**Ionisation energy across sheets that contain hafnium: looking for a match**

Goal: among 14 sheets that contain hafnium, one with an ionisation energy of 6.51 eV, within 0.04 eV. I run LDA in SIESTA on the candidates one after the other. The structures are not relaxed at this level. I took them from a PBE+D3(BJ) relaxation done beforehand.

Here is the band gap of each candidate, as known from earlier work:

```
candidate	form	band gap (eV)
ZrHf2Se6	4 layers	0.2
ZrHf2S6	2 layers	0.9
ZrHfSe4	3 layers	0.2
Hf4TiS10	single layer	0.5
HfPtSe4	single layer	0.6
ZrHf3Se8	single layer	0.4
Hf3TeSe5	single layer	0.3
ZrHfSeS5	2 layers	0.6
ZrHf4S10	2 layers	0.9
HfSn2Se6	single layer	0.2
Hf2TiSnS8	single layer	0.5
HfS2	2 layers	1.0
Zr2HfTiS8	single layer	0.7
ZrHfSnSe6	2 layers	0.2
```

Among sheets that contain hafnium, a larger band gap has mostly gone with a higher ionisation energy in earlier results, so I let that guide the choice.

1. The first candidate is HfPtSe4, and its ionisation energy comes out as 5.52 eV.
2. The result is below the target, so I picked HfS2, with a larger band gap of 1.0 eV. Result: 6.49 eV.

This is within tolerance, so the search ends here after two runs.